Among 10 crystals of space group P6/mmm, one with a density of 6.8 g/cm³ (tolerance 0.2 g/cm³) is sought. Candidates are calculated one after the other with PBE in VASP 6.6.1. The mean atomic mass of each candidate is already known and is listed in the following table.

| candidate | mean atomic mass (u) |
|---|---|
| Mg2Ti3O3 | 30 |
| Se3S2 | 60 |
| BaH4 | 28 |
| Zn2SnN2 | 55 |
| AlH3 | 8 |
| TaAl2N3 | 46 |
| GaS2 | 45 |
| Cs3Pr | 135 |
| Lu3F2 | 113 |
| Ta2Ru | 154 |

Since earlier results for crystals of space group P6/mmm show that a higher mean atomic mass mostly goes with a higher density, the mean atomic mass serves as a guide in this search.

We start with Zn2SnN2, which gives 5.7 g/cm³. Since the value is too low, the next candidate is Lu3F2, with a higher mean atomic mass of 113 u. Its result is 6.9 g/cm³. This is the crystal that was looked for, so the search ends here.